Question: which biaxial strain in the (0001) plane gives CsBa2AsBr2 (P-6m2) a minimum direct gap of 0.992 eV, to within 0.005 eV? Runs with GPAW at the PBEsol level settle it. No setting other than -1.5, -0.75, 0, +0.75 and +1.5 % can be run.

Starting at 0 %, we obtain 1.058 eV.

That is too high, and one run does not show which way to go, so a second run follows at -1.5 %. It gives 0.993 eV. The result is within tolerance, which ends the search after two runs.